**Screening crystals that contain tantalum for a set value of effective electron mass**

We look for a crystal among 13 crystals that contain tantalum with an effective electron mass of 1.4 mₑ, to within 0.1 mₑ. Each run covers one candidate, with PBEsol in VASP 6.6.1. The table lists the band gap of each candidate as obtained in earlier calculations.

| candidate | band gap (eV) |
|---|---|
| Lu2TaNbSi4O16 (P-4m2) | 2.8 |
| Li16Ta2As8O (R-3) | 1.7 |
| LuHf2TaO8 (I-4) | 3.7 |
| Rb2KTaO8 (I-42m) | 3.2 |
| TaV2BiO10 (P4) | 0.4 |
| YTaSiGeO8 (I-4m2) | 3.5 |
| TaNbGa2O8 (I-42d) | 2.1 |
| RbLiTa2O6 (P4/mmm) | 2.1 |
| ScTaPb2O6 (Fm-3m) | 2.5 |
| KNaTaNbO6 (R3) | 4.1 |
| Y2TaNbO8 (P-4m2) | 1.9 |
| Ba2TaBiS6 (Fm-3m) | 1.0 |
| Sr2LaTaO6 (R-3) | 3.6 |

Among crystals that contain tantalum, a larger band gap has mostly gone with a larger effective electron mass in earlier results, and the choice follows this. TaNbGa2O8 comes first and gives 0.6 mₑ. Below target. The next candidate, Rb2KTaO8, has a larger band gap of 3.2 eV and gives 1.4 mₑ. With the target, 1.4 mₑ, met, this is the crystal sought. The search ends after two runs.